**Solving for biaxial strain in the (001) plane: the volume per atom of NbV2MoO8 (Pmmm)**

The task: find the biaxial strain in the (001) plane at which NbV2MoO8 (Pmmm) has a volume per atom of 10.699 Å³, to within 0.030 Å³. We compute with PBE in Quantum ESPRESSO 7.5. Runs are possible at -1.6, -0.8, 0, +0.8 and +1.6 %, and at no other setting.

We begin with 0 %. The result is 10.974 Å³.

We know that stretching a crystal usually gives it more volume. With the current value too high, this points to -0.8 %, which yields 10.838 Å³.

The linear estimate from the last two runs points to about -1.62 %. We run at -1.6 %, the closest available setting, and obtain 10.701 Å³.

That is close enough to the target 10.699 Å³, and the search ends. It takes three runs in total.